Setting the gap between filled and empty levels of Sc2O3 (R-3c) by means of the share of Sc replaced by Pb

I searched for the share of Sc replaced by Pb at which the calculated gap between filled and empty levels of Sc2O3 (R-3c) equals 0.445 eV within 0.060 eV. All runs used r2SCAN in the unnamed code. Only a fixed set of settings could be run, namely 0, 3.57, 6.25 and 25 %.

I began at 3.57 %, which gave 0.567 eV. The value was too high. Since one run alone does not indicate the direction, a second run followed at 6.25 %, giving 0.418 eV.

Since this value lies within the tolerance, no further runs were needed, and the search took two runs in total. An interpolation between the runs places the exact value of 0.445 eV at about 5.76 %.